For NbPtTe4 (P2/m), the question is which pressure gives a volume per atom of 23.987 Å³ within 0.080 Å³. It is answered with PBE+D3(BJ) calculations, run in VASP 6.6.1. Runs are possible at 0, 1.5, 3 and 4.5 GPa, and not at any setting in between.

The result of the first run, at 1.5 GPa, is 25.023 Å³.

It is known that pressure lowers the volume per atom. As the value obtained so far is too high, the search moves to 4.5 GPa, and the result there is 24.006 Å³. The target, 23.987 Å³, is reached within the tolerance, so the search ends.